Which of the crystals of space group Imm2 has the wanted maximum zone-centre phonon frequency without LO shift

The question here is which of 12 crystals of space group Imm2 has a maximum zone-centre phonon frequency without LO shift of 219.85 cm⁻¹, within 30.00 cm⁻¹. The maximum zone-centre phonon frequency without LO shift is calculated with PET-MAD-S 1.6 in UPET, one candidate at a time. For each candidate, the bulk modulus from earlier calculations is as follows.

```
candidate    bulk modulus (GPa)
Al5Sb2As3                 59.65
B3PN2                    254.70
Al3B2As3P2                91.19
BaSrBi                    24.42
VMoN2                    277.97
Zr2HfTiN4                236.19
PdPtBr8                   27.01
GeSnC14                  280.21
Hf3Ge3N8                 182.44
TaNb5P6                  169.61
Mg2Hg3Te4Se               38.80
In2BSb2As                 56.26
```

The choice is guided by what earlier results show for crystals of space group Imm2: where the bulk modulus is higher, the maximum zone-centre phonon frequency without LO shift is mostly higher as well. We start with TaNb5P6. Its maximum zone-centre phonon frequency without LO shift is 382.96 cm⁻¹. The value is too high, which points to a lower bulk modulus. The next choice, Al5Sb2As3 at 59.65 GPa, yields 355.65 cm⁻¹. The result lies above the target, so the search moves to a lower bulk modulus. PdPtBr8, at 27.01 GPa, gives 251.69 cm⁻¹. Since the result exceeds the target, the next choice is BaSrBi, whose bulk modulus of 24.42 GPa is lower. It yields 113.39 cm⁻¹. No candidate was found. Going by the results collected and the rule used to choose candidates, a crystal that meets the target would have a bulk modulus between 24.42 GPa and 27.01 GPa. None of the candidates still untried falls there. The best result, 251.69 cm⁻¹, belongs to PdPtBr8.